### Looking through crystals that contain aluminium for the minimum direct gap we are after

Take 13 crystals that contain aluminium. We look for a minimum direct gap of 1.8 eV, with a tolerance of 0.2 eV. We calculate one crystal after another with TASK in GPAW. One point on the geometry. The structures come from an earlier relaxation with r2SCAN.

Before any run, we have the mean atomic mass of each candidate. It is listed below.

```
candidate           mean atomic mass (u)
Al3AsP2 (Imm2)                     36.30
SrAl2P2 (P6_3/mmc)                 40.71
LiAlSe2 (R3m)                      47.97
Al3InP4 (I-42m)                    39.96
LaLuAl2O6 (P4/mmm)                 46.38
AlIn2As2P (Imm2)                   72.91
Al2InSb3 (I-4m2)                   89.01
AlP (wurtzite)                     28.98
Al2AsP (P3m1)                      39.96
AlN (wurtzite)                     20.49
AlCuSe2 (I-42d)                    62.12
InAlN2 (I-42d)                     42.45
LaYAl2O6 (P-3m1)                   37.78
```

For crystals that contain aluminium, a higher mean atomic mass mostly goes with a smaller minimum direct gap. That is what earlier results show. So it guides which candidate we pick.

We calculate LaYAl2O6 first and get 5.8 eV. The value is above the target. Next comes a crystal with a higher mean atomic mass: AlIn2As2P, at 72.91 u. Its result is 1.8 eV. This is close enough to 1.8 eV. So this crystal is the one we wanted.